In this protocol the share of In replaced by Zn is varied until the volume per atom of MgIn (Amm2), calculated with PET-MAD-S 1.6 in UPET, matches 21.3 Å³ within 0.2 Å³. Only the settings 0, 33.3, 50, 83.3 and 100 % are admissible in the runs, which means that the search proceeds over these values alone.

A first calculation at 0 % gives a value of 22.8 Å³. The extreme setting used in the first run produced a value that was too high, which leaves only one side of the range open. The run with 33.3 % follows and gives 21.2 Å³. The target of 21.3 Å³ is thus met within the tolerance, which concludes the search.